A target maximum zone-centre phonon frequency without LO shift among crystals of space group P-3m1

Task: find, among 13 crystals of space group P-3m1, a crystal whose maximum zone-centre phonon frequency without LO shift is 440 cm⁻¹ (tolerance 20 cm⁻¹). Method: PET-MAD-S 1.6, program: UPET 0.3.1, one candidate per run. Previous calculations provide the mean nearest-neighbour distance of all candidates. They are collected in the following table.

| candidate | mean nearest-neighbour distance (Å) |
|---|---|
| BaGa2H2 | 1.874 |
| AlCu2Pt | 2.584 |
| AlGaAg2O4 | 1.994 |
| Al2W4CN | 2.310 |
| Ca2AsF | 2.858 |
| ZnGa2Ni | 2.385 |
| K2PtSi2 | 2.659 |
| Cd2NF | 2.378 |
| Pb3TeS2 | 3.047 |
| Lu2ScTl9 | 3.280 |
| Ge3SeS2 | 2.735 |
| V3WAs4 | 2.494 |
| SrCd2As2 | 2.817 |

Within crystals of space group P-3m1, earlier results show that candidates with a larger mean nearest-neighbour distance mostly have a lower maximum zone-centre phonon frequency without LO shift. The next candidate is chosen accordingly.

The search begins with V3WAs4, which gives 345 cm⁻¹.

Since the value is below the target, we move to a smaller mean nearest-neighbour distance and take ZnGa2Ni, whose mean nearest-neighbour distance is 2.385 Å. The result is 297 cm⁻¹.

The result for ZnGa2Ni moved away from the target, against the rule of thumb. The mean nearest-neighbour distance is therefore not all that counts. The search continues. Since the value is below the target, we move to a smaller mean nearest-neighbour distance and take Al2W4CN, whose mean nearest-neighbour distance is 2.310 Å. The result is 705 cm⁻¹.

The value is above the target. The next candidate, Cd2NF, has a larger mean nearest-neighbour distance of 2.378 Å and yields 452 cm⁻¹.

The tolerance is met, and the search ends with this crystal.